### Search over share of Ba replaced by Sr for a chosen lattice parameter a of BaF2 (fluorite)

Target: a lattice parameter a of 5.857 Å for BaF2 (fluorite), within 0.020 Å. Setting varied: share of Ba replaced by Sr. Each run is calculated with LDA in SIESTA 5.4.2. Calculations can be performed at 0, 25, 50, 75 and 100 % only.

The initial run is made at 75 % and gives 5.775 Å. The value is below the target, and the direction is not yet known. A second run is made at 25 %, giving 5.961 Å.

Drawing a straight line through the last two results puts the target near 53 %. The next run uses 50 % and gives 5.869 Å. This value is close enough to the target, and the search stops here.